### The strain along [0001] under uniaxial stress at which W2Mo2Te5Se3 (P3m1) reaches a given band gap

Goal: the strain along [0001] under uniaxial stress where W2Mo2Te5Se3 (P3m1)'s band gap comes to 0.439 eV, within 0.001 eV. Calculations are done with rev-vdW-DF2 in VASP. We can run the calculation at -2, -1, 0, +1 and +2 % only.

At 0 %, the first run gives 0.432 eV.

Too low. One point cannot show the direction. We try +2 % and get 0.439 eV.

The result is close enough to 0.439 eV. The search ends after two runs.